### Finding the biaxial strain in the (001) plane that gives Sr2HfTiO6 (Amm2) the wanted band gap

This entry searches for the biaxial strain in the (001) plane at which the band gap of Sr2HfTiO6 (Amm2) is 2.751 eV, allowing 0.010 eV. PBE calculations in VASP supply the values. The setup allows runs at -3, -2, -1 and 0 %, with no settings in between or beyond these.

The first run, at −1 %, gives 2.819 eV. That is higher than wanted. A second run at −2 %, to find the direction, gives 2.889 eV.

From the last two runs, a linear estimate gives 0.0 %. The closest setting available is 0 %, and it gives 2.757 eV. That is close enough to the target of 2.751 eV, and the search stops after three runs.